Data on crystals of space group P3m1: selection by bulk modulus

Sought: a crystal among 9 crystals of space group P3m1 whose bulk modulus is 52.69 GPa, within 6.00 GPa. The bulk modulus is obtained with PBE in GPAW 26.7.0, for one candidate at a time.

The mean nearest-neighbour distance of each candidate, known from earlier calculations, is listed in the following table.

| candidate | mean nearest-neighbour distance (Å) |
|---|---|
| Al2SbP | 2.471 |
| TaNbSi | 2.558 |
| MgCd3Te4 | 2.842 |
| YAlN2 | 2.014 |
| Ge4SnC | 2.305 |
| Si4SnC5 | 1.912 |
| LaYO3 | 2.329 |
| HfMoC | 2.188 |
| TiSi3C4 | 1.919 |

A trend known from earlier results for crystals of space group P3m1 was used: a larger mean nearest-neighbour distance mostly goes with a lower bulk modulus.

For the first candidate, HfMoC, a value of 211.54 GPa is found. A crystal with a larger mean nearest-neighbour distance is required, as the last value is too high. MgCd3Te4, whose mean nearest-neighbour distance is 2.842 Å, yields 35.31 GPa. With the result too low, TaNbSi is taken next, as its mean nearest-neighbour distance of 2.558 Å is smaller. It gives 160.88 GPa. The search was stopped after three runs. A mean nearest-neighbour distance between 2.558 Å and 2.842 Å is expected for the wanted crystal, as inferred from the results collected and from the rule followed in the search. None of the candidates left untried lies in that interval. Of the crystals computed, MgCd3Te4 came closest, with 35.31 GPa.